The question is which biaxial strain in its plane gives BiSbTeSe2 (single layer) an ionisation energy of 5.66 eV, to within 0.01 eV, and it is answered by PBEsol calculations in VASP 6.6.1. Here the available settings are 0, +0.75, +1.5 and +2.25 %, and results exist for no others.

A first calculation at 0 % yields 5.61 eV.

We started at one end of the available settings, and the value there is too low. Only the settings on the opposite side can help, so the next run uses +0.75 % and yields 5.66 eV. With this result inside the tolerance, the search is finished.